Which of 15 crystals that contain selenium has a volume per atom of 23.42 Å³, within 0.30 Å³? Candidates are run in turn with rev-vdW-DF2 in VASP.

Candidates and their known mean atomic masses:

| candidate | structure | mean atomic mass (u) |
|---|---|---|
| SnPbSeS | Amm2 | 109.24 |
| ZrSn3Te3Se5 | P3m1 | 102.08 |
| GaIn7TeSe7 | P3m1 | 97.12 |
| As4Se3 | R-3m | 76.66 |
| BiSb3Se2S4 | Pm | 86.04 |
| Zr2Sn2Se7S | P3m1 | 83.73 |
| SiSn3Se4S4 | P-3m1 | 69.03 |
| HgPbSe2 | P-6m2 | 141.43 |
| PtMoTe3Se | P3m1 | 125.47 |
| ZrTaTe2Se2 | P-6m2 | 114.22 |
| ZrSnSe4 | P2/m | 87.64 |
| P8Se11S | P1 | 57.43 |
| VFe2Se4 | C2/m | 68.36 |
| HfMoTe2Se2 | P2/m | 114.60 |
| Ge2SnSb2Se6 | R3m | 89.21 |

Guiding rule, from earlier results for crystals that contain selenium: the mean atomic mass and the volume per atom mostly rise together, so a higher mean atomic mass points to a larger volume per atom.

1. Starting with HgPbSe2, the calculated volume per atom is 36.06 Å³.
2. Above target. The next candidate, VFe2Se4, has a lower mean atomic mass of 68.36 u and returns 18.56 Å³.
3. A straight line through the two latest points meets the target near a mean atomic mass of 88.65 u, so Ge2SnSb2Se6 (89.21 u) is chosen. Result: 25.97 Å³.
4. Fitting a straight line to the last two results gives a mean atomic mass near 82.03 u. Zr2Sn2Se7S, with 83.73 u, is closest among those left and returns 25.43 Å³.
5. A straight line through the last two results puts the target at a mean atomic mass of about 63.33 u. Of the remaining candidates, SiSn3Se4S4 (69.03 u) is nearest. It gives 23.34 Å³.

That matches the target of 23.42 Å³, so this crystal is the one sought. The search is complete after five runs.